Dependence of the density of HgS (P6_3mc) on biaxial strain in the (10-10) plane

The aim was to find the biaxial strain in the (10-10) plane that brings the density of HgS (P6_3mc) to 7.47 g/cm³, within 0.01 g/cm³. The calculations used SevenNet-l3i5+D3(BJ) in SevenNet. Runs can be performed at -1.5, -1, -0.5 and 0 %, and at no other setting.

The first run, at −0.5 %, gave 7.44 g/cm³. So far the result is too low. It is known that stretching a crystal usually lowers its density. The search therefore moves to −1 %. There the value is 7.47 g/cm³. This meets the tolerance. In total, the search required two runs.